Our target is a band gap of 1.50 eV, with a tolerance of 0.09 eV. The candidates are 9 crystals of space group Pmc2_1. We compute their band gaps one by one with PBEsol in GPAW with local orbitals. The table below gives the known mean atomic mass of every candidate.

| candidate | mean atomic mass (u) |
|---|---|
| ZnCdSe2 | 84 |
| MgCdSe2 | 74 |
| ZnCdGeO4 | 45 |
| NaHS | 19 |
| GeSnSeS | 76 |
| GePbSeS | 98 |
| KHS | 24 |
| AlInP2 | 51 |
| TaNbO5 | 51 |

Earlier results for crystals of space group Pmc2_1 show a trend. Those with a higher mean atomic mass mostly have a smaller band gap. We use this to guide the choice.

The search begins with GePbSeS, which gives 0.71 eV. The result falls short of the target. The next candidate should have a lower mean atomic mass. We take GeSnSeS, whose mean atomic mass is 76 u, and obtain 0.63 eV. The result for GeSnSeS moved away from the target. This goes against the rule of thumb. Clearly the mean atomic mass is not all that counts. We continue the search. We are below the target. We therefore move to a lower mean atomic mass. The candidate AlInP2 has 51 u and gives 1.44 eV. This is within the tolerance. So this crystal is the one we were looking for.